## The strain along [11-20] under uniaxial stress at which TaB2 (P6/mmm) attains a prescribed density

At which strain along [11-20] under uniaxial stress does the density of TaB2 (P6/mmm) come to 12.313 g/cm³, within a tolerance of 0.010 g/cm³? Calculations with PBE, carried out in GPAW 26.7.0, are used to answer this. Runs were possible at -3.6, -2.4, -1.2 and 0 % only, and the discussion below is confined to these settings.

As a starting point, the calculation at 0 % gives 12.163 g/cm³. At −2.4 %, the calculation gives 12.307 g/cm³. This setting was selected because the preceding value was too low and because stretching a crystal usually lowers its density. The deviation from the target is within the tolerance. The search is accordingly complete after two runs.